Task: find, among 11 crystals of space group P1, a crystal whose band gap is 2.0 eV (tolerance 0.1 eV). Method: HSE06, program: VASP, one candidate per run. The crystal structures had been relaxed with r2SCAN beforehand.

The table below gives the known mean atomic mass of each candidate.

<table>
<tr><th>candidate</th><th>mean atomic mass (u)</th></tr>
<tr><td>Zr2Zn4SiGeN8</td><td>41.0</td></tr>
<tr><td>In2CdSe3S</td><td>87.3</td></tr>
<tr><td>Cu3SbS4</td><td>55.1</td></tr>
<tr><td>PdPt3Te7Se</td><td>138.7</td></tr>
<tr><td>AlCuS2</td><td>38.7</td></tr>
<tr><td>Nb2AsP</td><td>72.9</td></tr>
<tr><td>Si5C7</td><td>18.7</td></tr>
<tr><td>ZnAg2GeTe2Se2</td><td>95.9</td></tr>
<tr><td>Zr4Se3S5</td><td>63.5</td></tr>
<tr><td>Li4SiGeS6</td><td>26.7</td></tr>
<tr><td>Hg2GeSnAsP3</td><td>95.0</td></tr>
</table>

Earlier results for crystals of space group P1 show that those with a higher mean atomic mass mostly have a smaller band gap. This guides the choice of the next candidate.

First candidate: PdPt3Te7Se, with 0.0 eV. Since the value is below the target, we move to a lower mean atomic mass and take In2CdSe3S, whose mean atomic mass is 87.3 u. The result is 2.0 eV. This is the crystal that was looked for. The search took two runs.